# Locating the wanted maximum zone-centre phonon frequency without LO shift among crystals that contain nitrogen

The search covers 9 crystals that contain nitrogen and looks for a maximum zone-centre phonon frequency without LO shift of 565.44 cm⁻¹ within 20.00 cm⁻¹. Each candidate is calculated in turn with PET-OMAD-S in UPET.

The mean atomic mass of each candidate is already known:

| candidate | structure | mean atomic mass (u) |
|---|---|---|
| SiGe4SnN8 | R3m | 39.2 |
| Y2InN3 | Immm | 55.8 |
| AlGa2As2N | I-4m2 | 55.0 |
| Hf5C2N3 | R-3m | 95.8 |
| Hf3S3N2 | P-62m | 82.5 |
| AlGaB2N4 | R3m | 21.8 |
| YScAlN3 | C2/m | 33.8 |
| Ga4PN3 | P-43m | 44.0 |
| ZrHf3CN3 | R3m | 85.1 |

Among crystals that contain nitrogen, earlier results show that a higher mean atomic mass mostly goes with a lower maximum zone-centre phonon frequency without LO shift. This guides the choice of candidates. Starting with AlGa2As2N, the result is 452.05 cm⁻¹. Next, with a lower mean atomic mass: Ga4PN3 (44.0 u), giving 555.57 cm⁻¹. With this crystal the target 565.44 cm⁻¹ is met, and the search ends after two runs.